A density of 5.273 g/cm³, within 0.200 g/cm³, is wanted from one of 8 crystals that contain silver. Calculations with PBEsol in the unnamed plane-wave code test the candidates one after another.

As a guide, here is the known mean atomic mass of every candidate.

| candidate | structure | mean atomic mass (u) |
|---|---|---|
| TaAgO3 | R-3c | 67.4 |
| FeAgSe2 | R-3m | 80.4 |
| InAgSe2 | chalcopyrite | 95.2 |
| Cs2YAgCl6 | Fm-3m | 67.5 |
| Rb2ScAgCl6 | Fm-3m | 53.6 |
| NaAg | Fd-3m | 65.4 |
| BaAg2SnSe4 | I222 | 98.5 |
| AgGaS2 | chalcopyrite | 60.4 |

Earlier results for crystals that contain silver link the two properties: a higher mean atomic mass usually means a higher density. We use this to choose.

The first candidate is InAgSe2. Its density comes out as 5.790 g/cm³. We need to come down, so we choose FeAgSe2, whose mean atomic mass is lower, at 80.4 u. This gives 7.714 g/cm³. The rule of thumb failed for FeAgSe2. Its result is further from the target, so mean atomic mass is not the whole story. The search continues. We need to come down, so we choose NaAg, whose mean atomic mass is lower, at 65.4 u. This gives 5.332 g/cm³. This is the crystal we looked for.